Which of 13 sheets that contain platinum reaches a minimum direct gap of 1.18 eV, within 0.07 eV? To answer this, I computed the minimum direct gap of one candidate at a time with PBE in VASP.

Table 1 lists the mean nearest-neighbour distance of each candidate, taken from earlier calculations.

| candidate | mean nearest-neighbour distance (Å) |
|---|---|
| PtO2 | 2.0507 |
| Pt3GeSe4 | 2.4999 |
| PtSnS4 | 2.4373 |
| Pt4Te2SeS5 | 2.4524 |
| ZrPtSe3S | 2.5335 |
| ZnPt3Se4 | 2.4702 |
| PtSn3S8 | 2.4870 |
| ZrPtS4 | 2.4583 |
| HfPtS4 | 2.4513 |
| Pt3Se4S2 | 2.4596 |
| PtSn2SeS5 | 2.4551 |
| HfPtSe3S | 2.5270 |
| PtSnSe3S | 2.5187 |

For sheets that contain platinum, previous results indicate that the minimum direct gap is mostly smaller when the mean nearest-neighbour distance is larger. This guided my selection. I began with Pt4Te2SeS5 and found a minimum direct gap of 1.01 eV. Since the result is below the target, the next candidate was HfPtS4, with a smaller mean nearest-neighbour distance of 2.4513 Å. This gave 1.15 eV. With this result inside the tolerance, I identified this crystal as the one sought.